Calculations with r2SCAN in VASP 6.6.1 are used to find the pressure at which the mean nearest-neighbour distance of SnPbO3 (cubic perovskite) equals 2.2039 Å to within 0.0020 Å. Only the settings 0, 2.5, 5 and 7.5 GPa were available for the runs.

With 0 GPa as the first setting, the result is 2.2095 Å.

It is known that pressure usually brings the atoms closer together. With the present value too high, the next run therefore uses 2.5 GPa, which yields 2.1991 Å. Between the neighbouring settings 0 GPa and 2.5 GPa, the results bracket the target of 2.2039 Å without either falling inside the tolerance. The search therefore finds no suitable setting. Closest is 2.5 GPa, which gives 2.1991 Å, and a straight line between the two results meets the target at about 1.3 GPa.